Using VASP with PBEsol, we determined which pressure brings the lattice parameter a of Fe2CoNi (P4/mmm) to 2.8545 Å, allowing a deviation of 0.0020 Å. Runs are available at 0, 2.5, 5 and 7.5 GPa and at no other settings.

The initial setting of 0 GPa results in 2.8845 Å. The current value is too high. As pressure usually shortens the lattice parameters, the appropriate next setting is 5 GPa, and this yields 2.8643 Å.

From the last two runs, a linear estimate puts the target at approximately 7.4 GPa. At 7.5 GPa, the closest available setting, the value is 2.8545 Å. As this falls within the tolerance, the search stops, having taken three runs in total.